We look for a crystal with an ionisation energy of 4.6 eV, within 0.1 eV, among 10 films with (010) faces that contain oxygen. Candidates are calculated one at a time with WC, using SIESTA. The structures used here come from an earlier relaxation with PBE.

For each candidate, the band gap has been calculated before. These values are collected in the table below.

| candidate | crystal structure | film | band gap (eV) |
|---|---|---|---|
| Ge2N2O(010) | Cmc2_1 | 8.8 Å | 1.520 |
| ZrGeO4(010) | P2_1/m | 7.4 Å | 3.193 |
| HfTiO4(010) | P2_1/m | 3.6 Å | 3.711 |
| AlInCu2O4(010) | C2/m | 4.6 Å | 0.430 |
| Bi4PClO4(010) | C2/m | 3.9 Å | 1.124 |
| Mg2ZnO3(010) | Immm | 8.6 Å | 2.583 |
| Mg2ZnCdO4(010) | Cm | 6.7 Å | 1.812 |
| ZrHfO4(010) | Cmmm | 13.8 Å | 3.373 |
| NaCuO2(010) | C2/m | 8.3 Å | 0.487 |
| SiGeO4(010) | Pc | 21.4 Å | 2.845 |

Among films with (010) faces that contain oxygen, a larger band gap has mostly gone together with a higher ionisation energy in earlier results, and the search uses this to choose the next candidate. First, Ge2N2O(010) is calculated, giving 6.6 eV. Since the value is too high, the next choice is NaCuO2(010), with a smaller band gap of 0.487 eV. The result is 4.0 eV. Since the value is too low, the next choice is Bi4PClO4(010), with a larger band gap of 1.124 eV. The result is 4.6 eV. That value is close enough to 4.6 eV, so this crystal is the one sought, found after three runs.